Target for YAs (rock salt): mean nearest-neighbour distance of 2.828 Å, tolerance 0.006 Å. The setting varied is biaxial strain in the (001) plane. Calculations use PBEsol in the unnamed code. Runs are possible only at -4.5, -3, -1.5 and 0 %.

Run 1: 0 %, result 2.874 Å. Current result: too high. Because stretching a crystal usually moves its atoms apart, -3 % is the setting to try next. The run gives 2.788 Å. A straight line through the last two runs reaches the target near -1.6 %. Nearest available setting -1.5 % gives 2.831 Å. The target is met within tolerance after three runs. No further runs.